**The electron affinity of films with (001) faces that contain bromine and the choice of a candidate**

Calculations with HSE06 in VASP are made for one candidate after another, to find which of 8 films with (001) faces that contain bromine has an electron affinity of 1.3 eV within 0.1 eV. Structural relaxation had been carried out earlier with PBEsol, not with the method of these calculations. Earlier calculations give the band gap of each candidate, listed below.

| candidate | crystal structure | film | band gap (eV) |
|---|---|---|---|
| Cs2RbBr3(001) | – | 10 Å, Cs at the surface | 5.3 |
| NaAsBrF5(001) | – | 8 Å, Br at the surface | 4.5 |
| RbBr(001) | – | 10 Å, Rb at the surface | 5.4 |
| Rb2CaH3Br(001) | – | 15 Å, Br at the surface | 4.8 |
| SiGe2Br(001) | – | 10 Å, H-capped, Br at the surface | 1.4 |
| RbK2Br3(001) | – | 10 Å, K at the surface | 5.4 |
| CaBr2(001) | Pnnm | 4.3 Å | 6.0 |
| RbAg2Br3(001) | – | 10 Å, Ag at the surface | 2.6 |

Previous calculations on films with (001) faces that contain bromine show a tendency for the electron affinity to be smaller when the band gap is larger, and this informs the selection.

The calculation for NaAsBrF5(001), the first candidate, gives an electron affinity of 4.0 eV. As the value is above the target, RbBr(001) is tried next, having a larger band gap (5.4 eV). It yields 1.3 eV. This lies within the tolerance of the target, and the crystal is the one looked for. The search ends after two runs.